The question is at which biaxial strain in the (001) plane the mean nearest-neighbour distance of Ge (diamond) reaches 2.504 Å, within 0.001 Å. Calculations with PBE in CP2K 2026.2 answer it. The set of accessible settings is limited to -1, -0.5, 0, +0.5 and +1 %.

A first run at 0 % gives 2.499 Å. The last result was too low. It follows from physics that stretching a crystal usually moves its atoms apart. The search accordingly proceeds to +1 %. The run gives 2.509 Å.

A straight line through the last two runs reaches the target at about +0.50 %. The nearest available setting is +0.5 %. It gives 2.504 Å. The target of 2.504 Å is met within the tolerance. The search stops here.